**Which biaxial strain in the (001) plane gives Al2In3P5 (I-4m2) the wanted strain normal to the plane**

The task is to find the biaxial strain in the (001) plane that brings the strain normal to the plane of Al2In3P5 (I-4m2) to -1.44 % within 0.30 %. I use GFN1-xTB in tblite for each run. The settings available to me are -2, -1, +1 and +2 %, and nothing in between.

My first calculation is at +2 %, and the result is -2.65 %. The result is too low. I know that a crystal that is stretched in a plane usually gets thinner across it, so the next setting is -1 %. It gives 1.29 %.

A linear estimate from the last two runs puts the target at about +1.1 %. I use the nearest setting, +1 %, and obtain -1.31 %. That is close enough to the target of -1.44 %, and I stop.